### A crystal with the wanted mean nearest-neighbour distance among crystals of three elements

Among 16 crystals of three elements, I look for one with a mean nearest-neighbour distance of 2.752 Å, within 0.030 Å, calculating one candidate at a time with PBEsol in VASP. The table below lists the mean atomic mass of each candidate, which is already known.

```
candidate,structure,mean atomic mass (u)
NaSn2As2,R-3m,82.05
Ga3In2P5,R3m,59.37
SiSnC2,P-4m2,42.70
Ta2VC3,P-6,74.81
AlBN2,Pca2_1,16.45
CoNi6Pt,R-3m,75.77
ScGa3O6,R-3,35.01
TaNb2N3,C2/m,68.13
Rb3KF4,Pm-3m,46.44
NiCuAg,Cmcm,76.70
Ca2SiO4,I4/mmm,24.61
MgIr2O4,spinel,67.53
TaRuO4,P2_1/c,57.67
TaNbN2,I4_1/amd,75.47
Cs2CrF6,Fm-3m,47.98
GeSn3C2,P3m1,75.46
```

The choice follows a trend from earlier results for crystals of three elements: a higher mean atomic mass mostly comes with a larger mean nearest-neighbour distance.

I start with Cs2CrF6, which gives 2.128 Å. Too low, so I move to a higher mean atomic mass. NaSn2As2 has 82.05 u and comes out at 2.764 Å. It falls within the tolerance, so this crystal is the one, found after two runs.